**Selection of crystals of two elements by maximum zone-centre phonon frequency without LO shift**

This entry searches 13 crystals of two elements for a maximum zone-centre phonon frequency without LO shift of 293.15 cm⁻¹, allowing a deviation of 20.00 cm⁻¹. Each candidate is calculated separately with SevenNet-l3i5+D3(BJ) in SevenNet 0.13.0. Previous calculations have established the volume per atom of all candidates. The values are collected in the table that follows.

```
candidate    structure  volume per atom (Å³)
Bi8Se9            R-3m                28.898
InN        zinc blende                15.856
LiN3              R-3m                10.883
SiI3              C2/m                40.414
Se3Cl2          P2_1/c                24.827
WSe2          P6_3/mmc                19.985
InTe             P-6m2                34.933
SnSe2        CdI2 type                26.200
SiCl3             C2/m                29.358
GaP           wurtzite                20.205
TiO2              Pbcn                10.325
InSe             P-6m2                29.774
HfC        zinc blende                15.733
```

The selection is guided by a trend found earlier for crystals of two elements: those with a larger volume per atom tend to have a lower maximum zone-centre phonon frequency without LO shift.

Starting with TiO2, one obtains a maximum zone-centre phonon frequency without LO shift of 790.23 cm⁻¹.

Being too high, this result points to a crystal with a larger volume per atom. The choice falls on GaP (20.205 Å³), which yields 345.81 cm⁻¹.

This is too high, so a crystal with a larger volume per atom is taken next: Se3Cl2, whose volume per atom is 24.827 Å³. It gives 291.58 cm⁻¹.

This crystal therefore meets the requirement, and the search ends.